## LiBr (rock salt): setting the minimum direct gap with the pressure

Using PBE in FLEUR MaX-R8.1, we look for the pressure that brings the minimum direct gap of LiBr (rock salt) to 5.83 eV, with a tolerance of 0.04 eV. The structures used here come from an earlier relaxation with r2SCAN. The available settings are limited to 0, 1.5, 3 and 6 GPa.

We start at 0 GPa and get 5.04 eV. The value from the first run, made at one end of the range of settings, is too low. The remaining candidates all lie on one side of it. Taking 1.5 GPa next, we get 5.25 eV.

A straight line through the last two runs reaches the target at about 5.6 GPa. The nearest setting available is 6 GPa, which gives 5.82 eV. The search is complete after three runs. The setting 6 GPa gives 5.82 eV, which meets the target of 5.83 eV.